The question addressed is which strain along [0001] under uniaxial stress brings the mean nearest-neighbour distance of Lu (hcp) to 3.382 Å, within 0.002 Å. Answers are obtained from PBE calculations carried out in CP2K. Calculations are available only at the following settings: -2.25, -1.5, -0.75 and 0 %.

The search begins at 0 %, where the result is 3.395 Å. The result up to this point is too high. Given that stretching a crystal usually moves its atoms apart, the setting -1.5 % is examined next. It gives 3.366 Å.

The last two results, joined by a straight line, point to about -0.67 %. Calculation at the nearest available setting, -0.75 %, returns 3.381 Å. The target of 3.382 Å is thereby met within the tolerance, and the search stops here.

The following table summarises all runs in the sequence in which they were performed.

```
strain (%)  mean nearest-neighbour distance (Å)
0                                         3.395
-1.5                                      3.366
-0.75                                     3.381
```